# Selecting from crystals that contain lithium by density

Using RPBE+D3 in GPAW, candidates from 11 crystals that contain lithium are calculated one after another to find a density of 5.184 g/cm³, within 0.100 g/cm³.

Known in advance, the mean atomic mass of the candidates is shown below.

```
candidate  structure  mean atomic mass (u)
Li3As       P6_3/mmc                    24
Li2LaGa      Heusler                    56
Li3PS4         I-42m                    23
LiBiO3          R-3c                    53
Li2LaAl      Heusler                    45
Li3Sb       P6_3/mmc                    36
Li2LaIn      Heusler                    67
Li3P        P6_3/mmc                    13
Li2LaSn      Heusler                    68
Li2LaCd      Heusler                    66
NaLiCl2O8       Amm2                    19
```

Earlier results for crystals that contain lithium show that those with a higher mean atomic mass mostly have a higher density, and this guides the choice.

Starting with Li2LaCd, the calculation gives 4.547 g/cm³. This is too low, so a crystal with a higher mean atomic mass is next: Li2LaSn, with 68 u. It gives 5.195 g/cm³. Here the search stops, since this crystal meets the target within the tolerance.